The aim is the biaxial strain in the (110) plane at which GaBi (zinc blende) has a mean nearest-neighbour distance of 2.747 Å (tolerance 0.002 Å). Runs were done with PBE in VASP. The setting can only take the values -3, -2, -1 and 0 %.

I began at 0 % and got 2.795 Å. Current result: too high. Stretching a crystal usually moves its atoms apart, so the correction points one way, and -2 % is the next run. It gives 2.763 Å. The last two runs, joined by a straight line, reach the target at roughly -3.0 %. At -3 %, the nearest possible setting, the result is 2.747 Å. The target was 2.747 Å, and this result is within the tolerance, which ends the search.